We sought the thickness of a film with (110) faces at which the mean nearest-neighbour distance of BP (zinc blende) reaches 1.919 Å within 0.001 Å, using LDA calculations in CP2K. Calculations are available only at the following settings: 6.4, 9.6, 12.8 and 16 Å.

An initial calculation at 9.6 Å yields 1.911 Å. As the result lies below the target and a single run does not indicate which way to proceed, we tried 6.4 Å, which gives 1.895 Å. Since the last step increased the deviation, we turned to the other side, at 12.8 Å, which gives 1.919 Å. The tolerance is thus satisfied, and the search terminates after three runs.